The band gap of crystals that contain boron: a search for a given value

To identify which of 11 crystals that contain boron reaches a band gap of 3.54 eV within 0.20 eV, the band gap is calculated candidate by candidate with PBEsol+D3(BJ) as implemented in GPAW. The crystal structures had previously been relaxed with PBE.

Known values of the mean atomic mass for the candidates are collected in the following table.

```
candidate       structure  mean atomic mass (u)
Ga2BAs3              Imm2                    63
Mg2B2O5               P-1                    17
Al4B3P7                Cm                    26
KBe2BO3F2             R32                    17
BSbO3              P2_1/m                    36
KBe2BCl2O3            R32                    21
Ba2MgB6O12            R-3                    26
AlGa2BSb4              Pm                    83
Ga4B3P7                Cm                    38
Ba2ZnB6O12            R-3                    28
Ba3CaMg2B3O9F3         R3                    35
```

Earlier results indicate that, within crystals that contain boron, the band gap mostly falls as the mean atomic mass rises: those with a higher mean atomic mass have a smaller band gap. The search was directed on this basis.

1. The first crystal examined is Ba3CaMg2B3O9F3, and its band gap is 3.83 eV.
2. The result lies above the target. Accordingly, Ga4B3P7, whose mean atomic mass of 38 u is higher, is calculated next and gives 0.56 eV.
3. The value is too low, and BSbO3, having a lower mean atomic mass of 36 u, is therefore examined. It gives 3.51 eV.

This crystal meets the target within the tolerance and is thus the one being looked for.